Finding the biaxial strain in the (0001) plane that gives ZnCdTe2 (P3m1) the wanted density

The aim of this search is the biaxial strain in the (0001) plane that brings the density of ZnCdTe2 (P3m1) to 5.67 g/cm³ within 0.01 g/cm³. All runs use MACE-MPA-0+D3(BJ) in MACE. For this question I am limited to the settings -0.8, 0, +0.8 and +1.6 %, and I cannot place runs between them.

I started at +0.8 %, which gives 5.59 g/cm³.

The value so far was too low. Since stretching a crystal usually lowers its density, I moved to 0 %, on the side this points to, and obtained 5.65 g/cm³.

The change was in the right direction but too small. At -0.8 %, further along, the result is 5.71 g/cm³.

No setting meets the tolerance. The target of 5.67 g/cm³ lies between the results for -0.8 % and 0 %, which are neighbours among the available settings, but neither result is close enough. The closer of the two is 0 %, at 5.65 g/cm³. A straight line between the two results reaches the target at about -0.27 %.

I have collected every run mentioned above in the following table, in the order in which I made them.

| strain (%) | density (g/cm³) |
|---|---|
| 0.8 | 5.59 |
| 0 | 5.65 |
| -0.8 | 5.71 |